**Finding the strain along [0001] under uniaxial stress at which Si3Ge (R3m) reaches the wanted minimum direct gap**

You want to know what strain along [0001] under uniaxial stress brings the minimum direct gap of Si3Ge (R3m) to 0.95 eV, give or take 0.02 eV. I find out with PBEsol in VASP. I can run the calculations at -2.4, -1.2, 0, +1.2 and +2.4 % and at no other settings.

The first run, at -2.4 %, gives 0.73 eV. A value below the target came from the very first run, which used an extreme setting. Only the settings on the opposite side are left, and 0 % is tried next, giving 1.07 eV. Drawing a straight line through the last two results, I expect the target near -0.8 %. I run the nearest available setting, -1.2 %, and get 0.94 eV. This lies within the tolerance, so I stop the search.